### Which of the crystals of space group P31m that contain arsenic has the wanted lattice parameter a

Our goal is a crystal with a lattice parameter a of 7.06 Å, allowing 0.06 Å either way. There are 11 crystals of space group P31m that contain arsenic to choose from, and each calculation, done with PET-OMat-S in UPET, covers one of them.

The table below gives the mean atomic mass of each candidate, which is known beforehand.

\begin{tabular}{lr}
\hline
candidate & mean atomic mass (u) \\
\hline
Ga3B2SbAs3N3 & 51.61 \\
AlGa5As6 & 68.76 \\
Al2GaIn3Sb3As3 & 88.18 \\
Ca3Zn6Bi2As3P & 79.08 \\
AlGa2In3As3P3 & 69.05 \\
Al3GaB2As6 & 51.82 \\
Al5InAs6 & 58.27 \\
Ca6As3BrCl2 & 51.34 \\
Ga6Sb3AsP2 & 76.71 \\
Al6AsP2N3 & 28.40 \\
B6As2PN3 & 23.97 \\
\hline
\end{tabular}

Among crystals of space group P31m that contain arsenic, a higher mean atomic mass has mostly gone with a larger lattice parameter a in earlier results, which tells us where to look.

As a first try we take AlGa2In3As3P3. The calculated lattice parameter a is 7.14 Å.

Since the result exceeds the target, the next candidate has a lower mean atomic mass. This is AlGa5As6 (68.76 u), which gives 7.02 Å.

This crystal fits the target, and the search is done.